For Li4GeCO6 (C2), the question is which pressure gives a lattice parameter c of 5.4746 Å within 0.0600 Å. Each run is an r2SCAN calculation in VASP. The entries for this crystal cover 0, 8, 12 and 16 GPa and no other settings.

A first calculation at 8 GPa yields 5.3515 Å. The last result is too low. As pressure usually shortens the lattice parameters, the next candidate is 0 GPa, whose run gives 5.6330 Å. No available setting meets the target. The neighbouring settings 0 GPa and 8 GPa bracket 5.4746 Å, yet both results fall outside the tolerance. Setting 8 GPa comes closest with 5.3515 Å, and linear interpolation places the target near 4.5 GPa.